## Screening crystals that contain calcium by minimum direct gap

This entry searches 14 crystals that contain calcium for one with a minimum direct gap of 1.704 eV, allowing 0.200 eV. I calculate candidates in turn with HSE06, using VASP. Earlier calculations already give the mean nearest-neighbour distance for every candidate. These values are collected in the following table.

```
candidate,mean nearest-neighbour distance (Å)
Ba2Ca2BiSbS (I4mm),3.025
CaSn2PbO6 (P4/mmm),2.187
CaSi2O5 (C2/c),1.730
CaSiO3 (cubic perovskite),1.933
Ca2TeS (R-3m),2.974
Ca5TeSe4 (I4/m),2.947
CaSe (CsCl type),3.150
SrCa2PN (P4/mmm),2.592
SrCaO2 (R-3m),2.473
Ba2Ca2BiPS (I4mm),2.969
CaAg2S2 (P-3m1),2.681
Ca4ClF7 (Pm),2.303
CaCu2GeSe2S2 (C2),2.347
Ca8Bi3PO2 (Amm2),2.654
```

Earlier results for crystals that contain calcium show that those with a larger mean nearest-neighbour distance mostly have a smaller minimum direct gap. This guides the choice of the next candidate.

Ca2TeS is calculated first and gives 3.149 eV.

Above target. The next choice is CaSe, with a larger mean nearest-neighbour distance of 3.150 Å, giving 1.573 eV.

This is the crystal that was looked for, so the search ends here.